We have 10 copper-doped crystals. We want one with a substitution energy of 1.3 eV, give or take 0.2 eV. Each candidate is calculated separately with PBEsol in VASP.

Here is a table of the distance to the site's neighbours for all candidates. The values come from earlier calculations.

```
candidate   crystal structure                                                               defect  mean distance to neighbours (Å)
NbRu3                  P4/mmm  Cu-doped, −1.6% biaxial strain in the (001) plane, cell of 32 atoms                            2.704
MgCd3S4                   R3m                                           Cu-doped, cell of 32 atoms                            2.324
Mg3B2O6                  Pnnm                                           Cu-doped, cell of 44 atoms                            2.110
TaBe2             cubic Laves                                           Cu-doped, cell of 24 atoms                            2.699
MgSnAs2                   R3m                                           Cu-doped, cell of 28 atoms                            2.348
FeCo3Ni3Pt              P-4m2                                           Cu-doped, cell of 32 atoms                            2.555
Al4NiRu                  R-3m                                           Cu-doped, cell of 24 atoms                            2.517
AgAu                     R-3m                                           Cu-doped, cell of 32 atoms                            2.830
Ta6AgAu                  Pm-3                                           Cu-doped, cell of 32 atoms                            2.821
Al2O3                    R-3c                                           Cu-doped, cell of 40 atoms                            1.986
```

For copper-doped crystals, a larger distance to the site's neighbours mostly goes with a lower substitution energy. Earlier results show this. It helps us pick the next candidate.

Let us begin with Cu-doped MgCd3S4. Its substitution energy is 3.3 eV. This result is too high. So we pick a crystal with a larger distance to the site's neighbours. We choose Cu-doped Al4NiRu, whose distance to the site's neighbours is 2.517 Å. It gives 0.2 eV. By a straight line through the last two points, the target lies near 2.449 Å in distance to the site's neighbours. Cu-doped MgSnAs2 (2.348 Å) is nearest and gives 1.3 eV. This is the crystal we were looking for. The search stops here.